The question is at which biaxial strain in the (001) plane the volume per atom of SrTiO3 (I4/m) reaches 13.63 Å³, within 0.04 Å³. I answered it with PBEsol calculations in Quantum ESPRESSO 7.5. I can only run it at -2, -1, 0, +1 and +2 %.

The first run, at 0 %, gives 13.87 Å³.
Right now the value is too high. Since stretching a crystal usually gives it more volume, I moved to -2 %. The value there is 13.46 Å³.
From the last two runs, a linear estimate gives about -1.2 %. The closest available choice is -1 %. The result there is 13.66 Å³.
That is within the tolerance, so the search stops here.